We seek the strain along [010] under uniaxial stress for which the band gap of AlIn3N4 (Pm) equals 0.21 eV within 0.01 eV. The calculations are done with PBE using Quantum ESPRESSO 7.5. Runs were possible only at the settings -2.25, -1.5, -0.75 and 0 %.

The first run, at 0 %, gives 0.30 eV. Since the first setting lies at one end of the range, a result that is too high leaves only one side open. The search moves to −1.5 %. This run gives 0.24 eV. A straight line through the last two runs reaches the target at about −2.25 %. The nearest available setting is −2.25 %. It gives 0.21 eV. This is close enough to the target value of 0.21 eV. The search therefore ends.